Finding a crystal with a chosen change in volume per atom among tantalum-doped crystals that contain oxygen

The target is a change in volume per atom of -0.5 %, within 0.1 %, among 10 tantalum-doped crystals that contain oxygen. Calculations with PBEsol in GPAW were done for one candidate at a time. The table below lists the distance to the site's neighbours of each candidate, taken from earlier calculations.

| candidate | crystal structure | defect | mean distance to neighbours (Å) |
|---|---|---|---|
| W3MoO12 | P4mm | Ta-doped, cell of 32 atoms | 1.93 |
| HfGeO4 | Pmn2_1 | Ta-doped, cell of 24 atoms | 2.01 |
| ReWO6 | P4/mbm | Ta-doped, cell of 32 atoms | 1.96 |
| ZrTi3O8 | C222 | Ta-doped, cell of 36 atoms | 1.98 |
| Si2GeSnO8 | Immm | Ta-doped, cell of 48 atoms | 1.99 |
| ZrHf2TiO8 | Pm | Ta-doped, cell of 24 atoms | 2.07 |
| TiSi2O6 | C222 | Ta-doped, cell of 36 atoms | 1.90 |
| GeSnO4 | P-42_1m | Ta-doped, cell of 24 atoms | 2.01 |
| Ba2NbFeO6 | Fm-3m | Ta-doped, cell of 40 atoms | 2.00 |
| MgZnSnO4 | Imma | Ta-doped, cell of 28 atoms | 1.87 |

Earlier results for tantalum-doped crystals that contain oxygen show that those with a larger distance to the site's neighbours mostly have a smaller change in volume per atom, and this was used to guide the choice of candidates.

1. The first candidate is Ta-doped MgZnSnO4, and its change in volume per atom comes out as 1.1 %.
2. The value is above the target, so the next candidate has a larger distance to the site's neighbours. This is Ta-doped ZrHf2TiO8 (2.07 Å), which gives -0.5 %.

This lies close enough to the target of -0.5 %, so the search ended with this crystal after two runs.